**Finding the shear strain between [001] and [100] that gives CaH2 (Pnma) a chosen band gap**

The task is to find the shear strain between [001] and [100] at which the band gap of CaH2 (Pnma) reaches 2.964 eV, within 0.005 eV. We answer this with vdW-DF-C09 calculations in SIESTA. Only the settings 0, +2.25, +4.5 and +6.75 % can be used for runs.

Our first setting is 0 %. The result is 3.011 eV.

With the first result too high and the first setting already at the edge of the range, there is only one direction left to search. Running +4.5 % next gives 2.966 eV. This meets the target within the tolerance, and the search is complete after two runs.